At what pressure does the minimum direct gap of Rb2CuSbCl6 (P-3m1) reach 1.49 eV, within 0.01 eV? This is determined by calculations with PBEsol in SIESTA 5.4.2. Only the settings 0, 1.5, 3, 4.5 and 6 GPa are available for runs.

The first run, at 0 GPa, gives 1.61 eV.

Since the first run was made at an extreme setting and returned a value that was too high, the search can continue in one direction only. The next run used 3 GPa and gave 1.53 eV.

A linear estimate through the two latest runs gives about 4.5 GPa. The run at the nearest setting, 4.5 GPa, yields 1.51 eV.

A straight line through the last two runs reaches the target at about 6.0 GPa. The nearest setting available is 6 GPa, which gives 1.49 eV.

This value meets the tolerance, and no further runs are needed.